**Strain along [111] under uniaxial stress as a means to set the density of Sc3SnB (Pm-3m)**

The target is a density of 4.524 g/cm³ ± 0.005 g/cm³ for Sc3SnB (Pm-3m). The required strain along [111] under uniaxial stress is found from PBEsol runs in VASP. Calculations are available only at -2, -1, 0, +1 and +2 %.

The run at 0 % returns 4.498 g/cm³.
The current value is too low, and stretching a crystal usually lowers its density. The search therefore moves to −2 %, with 4.550 g/cm³.
The linear estimate is about −1.0 %. Its nearest available setting, −1 %, returns 4.524 g/cm³.
This meets the target: −1 % gives 4.524 g/cm³, after three runs in total.